The aim is to find which of 11 crystals with the Heusler structure has a lattice parameter a of 6.6061 Å, within 0.0400 Å. The lattice parameter a is calculated for one candidate at a time with r2SCAN in GPAW. The mean atomic mass is already known for each candidate and is listed in the table below.

| candidate | mean atomic mass (u) |
|---|---|
| Hf2CoPd | 131 |
| Ta2VOs | 151 |
| CuAu2Bi | 167 |
| LiAlAg2 | 62 |
| AlFeCo2 | 50 |
| LiLu2Pt | 138 |
| ZnCu2Pd | 75 |
| Cu2AgGe | 77 |
| Al2NiRu | 53 |
| YCu2Sn | 84 |
| Li2CdPd | 58 |

The next candidate was chosen using a trend from earlier results for crystals with the Heusler structure: a higher mean atomic mass mostly goes with a larger lattice parameter a.

The first calculation, for LiAlAg2, gives 6.2928 Å. The value lies below the target. The next candidate, YCu2Sn, has a higher mean atomic mass of 84 u and gives 6.5934 Å. This is within the tolerance, and the search ended after two runs with this crystal.